Screening crystals of three elements by maximum zone-centre phonon frequency without LO shift

The task: among 13 crystals of three elements, find one with a maximum zone-centre phonon frequency without LO shift of 720.9 cm⁻¹, within 20.0 cm⁻¹. Each candidate is calculated in turn with PBEsol in VASP.

For every candidate, the mean atomic mass is known in advance:

<table>
<tr><th>candidate</th><th>mean atomic mass (u)</th></tr>
<tr><td>Si3SnO8 (P3)</td><td>27.58</td></tr>
<tr><td>RbLaO2 (R-3m)</td><td>64.09</td></tr>
<tr><td>Ni2RuSi6 (P-3m1)</td><td>43.00</td></tr>
<tr><td>ZrCuSn2 (P4/nmm)</td><td>98.05</td></tr>
<tr><td>Mg2SnO4 (P-3m1)</td><td>33.05</td></tr>
<tr><td>LuNi2Ge2 (I4/mmm)</td><td>87.52</td></tr>
<tr><td>Pb2TeSe (P4mm)</td><td>155.24</td></tr>
<tr><td>KCdBi (P4/nmm)</td><td>120.16</td></tr>
<tr><td>AlMoN2 (P-3m1)</td><td>37.74</td></tr>
<tr><td>GaInPt (half-Heusler)</td><td>126.54</td></tr>
<tr><td>Zn3BeS4 (P-43m)</td><td>41.67</td></tr>
<tr><td>SrMgGe (half-Heusler)</td><td>61.52</td></tr>
<tr><td>NiIrSi4 (P4/mmm)</td><td>60.54</td></tr>
</table>

We can use a trend here. Earlier results for crystals of three elements show that the maximum zone-centre phonon frequency without LO shift is mostly lower where the mean atomic mass is higher. This points to the next candidate. The search begins with LuNi2Ge2. It gives 274.1 cm⁻¹. This falls short. A lower mean atomic mass should help, so Si3SnO8 is tried. Its mean atomic mass is 27.58 u, its result 1207.7 cm⁻¹. Next comes a linear estimate: a mean atomic mass of about 58.83 u. That points to NiIrSi4, whose mean atomic mass is 60.54 u. It gives 424.7 cm⁻¹. Draw a straight line through the last two results. It reaches the target near a mean atomic mass of 48.07 u. The closest remaining candidate is Ni2RuSi6 (43.00 u), which gives 398.2 cm⁻¹. For Ni2RuSi6, the value went the wrong way. So mean atomic mass alone does not decide the result. We continue. To go up, the next choice is Mg2SnO4, whose mean atomic mass of 33.05 u is lower. It gives 720.0 cm⁻¹. The result matches 720.9 cm⁻¹ within the tolerance. The search among the crystals stops here.